Screen of crystals that contain molybdenum by maximum zone-centre phonon frequency without LO shift

For 10 crystals that contain molybdenum, the question is which one has a maximum zone-centre phonon frequency without LO shift of 514.2 cm⁻¹, give or take 20.0 cm⁻¹. The maximum zone-centre phonon frequency without LO shift of each candidate is calculated in turn with PET-MAD-S 1.6 in UPET 0.3.1.

For each candidate, the mean nearest-neighbour distance is already known from earlier calculations:

```
candidate   structure  mean nearest-neighbour distance (Å)
W3MoSi7Ge          Cm                                2.592
Ta2HgMo       Heusler                                2.847
Tl2MoB2          Imm2                                2.119
MoO3        ReO3 type                                1.896
WMoO6            Imma                                1.802
Ta5MoC6         P-3m1                                2.217
TiMoN2            R3m                                1.948
ZrTi2MoN4         R3m                                2.151
NbMo3C2N2        Pmm2                                2.191
Nb2Mo2As3C       P3m1                                2.454
```

For crystals that contain molybdenum, earlier results suggest that the maximum zone-centre phonon frequency without LO shift is mostly lower where the mean nearest-neighbour distance is larger. Candidates are chosen with this in mind.

Starting with NbMo3C2N2, the calculation gives 630.1 cm⁻¹.

Since the value is above the target, a candidate with a larger mean nearest-neighbour distance is chosen: Nb2Mo2As3C, at 2.454 Å. Its result is 523.8 cm⁻¹.

This is the crystal that was looked for, so the search ends here.